Which of 10 crystals of space group F-43m that contain sulfur has a formation energy of -0.6330 eV/atom, within 0.0400 eV/atom? We compute the formation energy one candidate at a time with r2SCAN in the unnamed code.

The table lists the volume per atom of each candidate, taken from earlier calculations.

```
candidate,volume per atom (Å³)
CsAgMoS4,43.91
CsInMoS4,54.74
ZnSO4,19.69
HgSO4,24.98
CsHgMoS4,48.59
LiTi4CuS8,18.09
CsCuMoS4,37.64
MgIn4HgS8,22.96
BeSO4,14.75
CsLiMoS4,40.35
```

Following earlier results for crystals of space group F-43m that contain sulfur, in which a larger volume per atom mostly came with a higher formation energy, the choice is made accordingly.

1. Starting with MgIn4HgS8, the formation energy comes out as -0.8654 eV/atom.
2. Below the target, hence HgSO4 next, whose volume per atom of 24.98 Å³ is larger. Result: -0.9273 eV/atom.
3. The result for HgSO4 moved away from the target, against the rule of thumb, so the volume per atom is not all that counts. The search continues. Since the value is too low, we pick CsCuMoS4 with its larger volume per atom (37.64 Å³) and obtain -0.7237 eV/atom.
4. The last two results, joined by a straight line, suggest a volume per atom of roughly 43.28 Å³. The remaining candidate nearest to it, CsAgMoS4 at 43.91 Å³, yields -0.6373 eV/atom.

That matches -0.6330 eV/atom within tolerance, and this crystal is the one looked for, found after four runs.